For CoRuSi4 (P4/mmm), we vary the pressure and calculate the density with PBE in GPAW 26.7.0 until it meets 5.49 g/cm³, within 0.02 g/cm³. Our setup supports runs at 0, 4, 8 and 16 GPa only.

The search begins at 0 GPa, with a result of 5.38 g/cm³. The current result is too low, and pressure raises the density. The next run therefore uses 8 GPa and yields 5.62 g/cm³.

From a linear estimate on the last two points, the target lies at about 3.7 GPa. The run at the nearest setting, 4 GPa, gives 5.50 g/cm³. This value falls within the tolerance, and the search concludes.

The table below gives each run in turn, in the order in which it was made.

```
pressure (GPa)	density (g/cm³)
0	5.38
8	5.62
4	5.50
```